# Density of Rh (fcc) against biaxial strain in the (110) plane, aiming for a target value

For Rh (fcc), at which biaxial strain in the (110) plane does the density come to 12.24 g/cm³ within 0.03 g/cm³? This is settled by TPSS calculations in VASP 6.6.1. For reference, the available settings are -2, -1, 0, +1 and +2 %, and no others.

First run at +2 %: 12.07 g/cm³. +1 % was chosen next because stretching a crystal usually lowers its density and the last value was too low. It comes out at 12.25 g/cm³. Inside the tolerance, so no further runs are needed. Two runs in all. Exactly 12.24 g/cm³ would fall at about +1.06 %, interpolating between the runs.